**Searching among films that contain strontium for a target surface energy**

Which of 10 films that contain strontium has a surface energy of 1.3 J/m², within 0.1 J/m²? To answer this, the surface energy was calculated one candidate at a time using r2SCAN in the unnamed code.

The following table summarises the mean nearest-neighbour distance of each candidate as known from earlier calculations.

```
candidate         crystal structure    film  mean nearest-neighbour distance (Å)
SrHfO3(100)                    Pnma   8.7 Å                                2.105
SrAgBiSe3(010)               P2_1/m   4.2 Å                                2.697
Sr2SnBiP2(110)                 P4mm   6.3 Å                                2.676
Sr2ZrSnO6(100)               P4/mbm  11.6 Å                                2.116
SrCu2Sb2(110)                P4/nmm   6.8 Å                                2.748
Sr2Ca2BiSbO(100)               I4mm   9.5 Å                                2.728
SrCaZn4P4(010)                 C2/m   6.0 Å                                2.489
SrBi2O6(11-20)                P-31m   8.4 Å                                2.104
SrF2(110)                  fluorite   6.1 Å                                2.445
Sr2NF(001)                    Fd-3m  13.2 Å                                2.558
```

Since earlier results for films that contain strontium show that a larger mean nearest-neighbour distance generally comes with a lower surface energy, this was used as a guide in the search.

The first calculation was done for SrCaZn4P4(010), and the result is 0.8 J/m². This is too low, so the next candidate should have a smaller mean nearest-neighbour distance: Sr2ZrSnO6(100), with a mean nearest-neighbour distance of 2.116 Å, which gives 1.3 J/m². This value is sufficiently close to the target, so this crystal is the one the search was aiming for.